Calculations with rev-vdW-DF2 in VASP are used to find the biaxial strain in the (100) plane at which the density of SnO (Pmn2_1) comes to 5.87 g/cm³, within 0.01 g/cm³. Calculations can be carried out only at the following settings: -1.5, -1, -0.5 and 0 %.

A first run was made at -1 %, giving 5.98 g/cm³.

With the value so far being too high, the search is moved towards 0 %, because stretching a crystal usually lowers its density. This run gives 5.87 g/cm³. This meets the target of 5.87 g/cm³: at 0 %, 5.87 g/cm³ was obtained, after two runs in all.